At what biaxial strain in the (100) plane does the minimum direct gap of BPO4 (I-4) come to 8.319 eV, within 0.020 eV? The runs below, done with r2SCAN in GPAW, answer this. I should say that runs are possible at 0, +1, +2 and +3 % and at nothing in between.

At 0 %, the first calculation gave 8.479 eV.

The first run was at one end of the available settings, and its result came out too high. That leaves only the settings on one side, so the next run used +1 %, which gives 8.318 eV. This result is close enough to 8.319 eV, so no further runs are needed. The search took two runs in total.